The aim is to find the biaxial strain in the (0001) plane at which the mean nearest-neighbour distance of GeSnTe2 (R-3m) reaches 3.049 Å, to within 0.002 Å. The mean nearest-neighbour distance is calculated with PBEsol in GPAW 26.7.0. Calculations are available only at the following settings: 0, +1.2, +2.4 and +3.6 %.

A first calculation at +1.2 % gives 3.021 Å. Because stretching a crystal usually moves its atoms apart, a value that is too low points the search towards +2.4 %, where the result is 3.036 Å. The last two runs, joined by a straight line, point to about +3.4 %. The nearest setting that can be used is +3.6 %, giving 3.049 Å. As this falls within the tolerance, the search is complete.

Below, the runs set out above are listed in full, in the order in which they were made.

| strain (%) | mean nearest-neighbour distance (Å) |
|---|---|
| 1.2 | 3.021 |
| 2.4 | 3.036 |
| 3.6 | 3.049 |